A numerical search through crystals of space group Pm-3m for a wanted Debye temperature

The question is which of 14 crystals of space group Pm-3m has a Debye temperature of 205 K, within 10 K. I calculate the Debye temperature for one candidate at a time with PBEsol in Quantum ESPRESSO. I use the known mean atomic mass of each candidate, given in this table:

| candidate | mean atomic mass (u) |
|---|---|
| K4I3Cl | 72 |
| K4H3Br | 30 |
| La4Bi3Sb | 163 |
| BaCa3S4 | 48 |
| KNa3F4 | 23 |
| K4HCl3 | 33 |
| K4BrF3 | 37 |
| Li4I3Cl | 55 |
| Ba3PbSe4 | 117 |
| Ca4SO3 | 30 |
| Na3AgO | 39 |
| Ni3IrSi8 | 49 |
| Ba3MgO4 | 63 |
| MgNi3C | 42 |

Among crystals of space group Pm-3m, a higher mean atomic mass has mostly gone with a lower Debye temperature in earlier results. I let this guide my choice. I begin with K4HCl3 and obtain a Debye temperature of 251 K. Since the result exceeds the target, I choose BaCa3S4, with a higher mean atomic mass of 48 u. It yields 373 K. The result for BaCa3S4 went against the expected direction, so the mean atomic mass is not all that matters. I carry on with the search. With the result above the target, I go to a higher mean atomic mass and calculate Ba3PbSe4 (117 u). It gives 202 K. The result is close enough to 205 K, so this crystal is my answer.